# Search over strain along the line at right angles to a shortest lattice vector under uniaxial stress for a target film height in CoC2S2N2 (single layer)

Using MACE 0.3.16 with MACE-MPA-0, runs for CoC2S2N2 (single layer) at different values of strain along the line at right angles to a shortest lattice vector under uniaxial stress are made until the film height comes within 0.01 Å of 2.79 Å. Of all possible settings, only 0, +1.5, +3 and +6 % can be used in a run.

A first run is made at 0 % and gives 2.84 Å. With the starting run at the edge of the range and its value too high, all remaining candidates lie on one side. Result for +3 %: 2.79 Å. Close enough to 2.79 Å. Done after two runs.